# Searching films with (100) faces for a chosen ionisation energy

We look for an ionisation energy of 4.836 eV, within 0.100 eV, among 10 films with (100) faces. Each candidate is calculated separately. The method is PBE+D4, the program CP2K. Before these calculations, all structures had been relaxed with PBEsol.

For each candidate, earlier calculations provide the band gap. The following table collects them.

```
candidate,crystal structure,film,band gap (eV)
Ga3In3As5P(100),–,"12 Å, P at the surface",0.95
Ga2O3(100),C2/m,6.0 Å,2.26
GaIn2As2N(100),Imm2,5.8 Å,0.67
SiO2(100),Pna2_1,10.2 Å,2.67
CsCNO(100),Pnma,11.7 Å,4.45
MgH2(100),rutile,20.1 Å,3.25
Al5As3P2(100),Imm2,7.9 Å,1.30
Ca4P2O(100),I4/mmm,8.9 Å,0.91
CsSrBr3(100),Pnma,8.4 Å,4.20
CsAg3S2(100),C2/m,7.3 Å,0.98
```

Earlier results for films with (100) faces show a pattern. Those with a larger band gap mostly have a higher ionisation energy. We use this to choose the next candidate.

We begin with CsSrBr3(100) and obtain 6.500 eV. The value is above the target. Next comes Ga2O3(100), whose band gap is smaller at 2.26 eV. The result is 7.037 eV. The result for Ga2O3(100) moved away from the target, against the rule of thumb. So the band gap is not all that counts. We continue the search. Since the value lies above the target, I choose a crystal with a smaller band gap. This is GaIn2As2N(100) (0.67 eV), which gives 4.856 eV. This crystal meets the target of 4.836 eV. The search ends after three runs.